The aim is a mean nearest-neighbour distance of 1.9815 Å for Mg2Zn3O5 (R3m), with a tolerance of 0.0006 Å. The required strain along [0001] under uniaxial stress is located by a series of PBE calculations in VASP. The settings considered here are restricted to -3, -2, -1 and 0 %.

At 0 %, a value of 1.9937 Å is obtained. It is known that stretching a crystal usually moves its atoms apart. With the current value too high, the calculation was therefore repeated at −1 %, which yielded 1.9898 Å. A linear estimate from the last two runs places the target near −3.1 %. The closest setting available is −3 %, and it yields 1.9815 Å. The target is thus reached within the tolerance, and the search was completed after three runs.

All runs described above are listed in the table below in the order in which they were performed.

| strain (%) | mean nearest-neighbour distance (Å) |
|---|---|
| 0 | 1.9937 |
| −1 | 1.9898 |
| −3 | 1.9815 |